## Search over pressure for a target volume per atom in Bi (Pm-3m)

Using VASP 6.6.1 with PBE+SOC, runs for Bi (Pm-3m) at different values of pressure are made until the volume per atom comes within 0.100 Å³ of 36.056 Å³. Of all possible settings, only 0, 1, 2 and 3 GPa can be used in a run.

At 3 GPa, the first calculation returns 33.795 Å³. Because pressure lowers the volume per atom, a value that is too low means stepping toward 1 GPa. Result: 35.196 Å³.

Drawing a straight line through the two latest results puts the target at about -0.2 GPa, so 0 GPa is used as the nearest available setting. Result: 36.043 Å³. That is within tolerance, so the search stops here.